Our question concerns SiS2 (Ibam): what pressure brings its minimum direct gap to 3.33 eV, give or take 0.01 eV? To find out, we run r2SCAN calculations in the unnamed plane-wave code. The calculations in this exercise can only be run at the following settings: 0, 0.3, 0.7, 1.5, 5, 7.5 and 10 GPa.

Our first run is at 0 GPa, and it comes out at 3.61 eV. Since the first run already sat at an end of the range and came out too high, the search can only move the other way. 0.7 GPa gives 3.50 eV. If we draw a straight line through the two most recent results, it meets the target near 1.78 GPa. We therefore run at 1.5 GPa, the closest setting we can use, and get 3.44 eV. We are closer now, but not yet there, so we continue in the same direction to 5 GPa and obtain 3.32 eV. The result is within the accepted tolerance, so we can stop. For an exact value of 3.33 eV, interpolation between the runs gives a setting of about 4.708 GPa.